Target: a strain normal to the plane of -1.4 % (tolerance 0.2 %) for MgZn7O8 (Pm), to be reached by adjusting the biaxial strain in the (010) plane. Method PET-OMat-S, code UPET 0.3.1. No settings other than -1.6, -0.8, +0.8 and +1.6 % can be run.

The search begins at -1.6 %, which gives 1.7 %. The search moves to -0.8 %, because the value is too high and a crystal that is stretched in a plane usually gets thinner across it. At -0.8 % the result is 0.8 %. From the last two runs, a linear estimate gives roughly +1.16 %. The closest setting that can be used is +0.8 %. It yields -0.8 %. The last two results, joined by a straight line, reach the target at about +1.40 %. At +1.6 %, the nearest available setting, the result is -1.5 %. This matches the target within tolerance. Four runs in total.